### Searching crystals that contain arsenic for a given density

The task: find, among 11 crystals that contain arsenic, a crystal whose density is 7.7 g/cm³ within 0.2 g/cm³. We run TPSS in VASP, one candidate at a time. For all candidates the mean atomic mass is known in advance:

\begin{tabular}{lr}
\hline
candidate & mean atomic mass (u) \\
\hline
AlSbAsP (P3m1) & 63.66 \\
CsRbAgAsCl6 (F-43m) & 61.39 \\
Li5TiAs2N (P4/mmm) & 27.38 \\
In3SbAs2 (I-4m2) & 102.68 \\
CuAsF4 (R-3m) & 35.74 \\
NbAs (I4\_1md) & 83.91 \\
NiAs (NiAs type) & 66.81 \\
Ga3InAs4 (P3m1) & 77.96 \\
AlGa2SbAs2 (I-4m2) & 73.01 \\
Al2InAsN2 (P3m1) & 45.29 \\
In2SbAs (P4/mmm) & 106.58 \\
\hline
\end{tabular}

In earlier results for crystals that contain arsenic, the density was mostly higher where the mean atomic mass was higher. This tells us which candidate to try next.

We start with Al2InAsN2: 4.7 g/cm³.

That is too low, so the next pick has a higher mean atomic mass: NbAs, at 83.91 u. It gives 7.9 g/cm³.

So this crystal is the one we were looking for.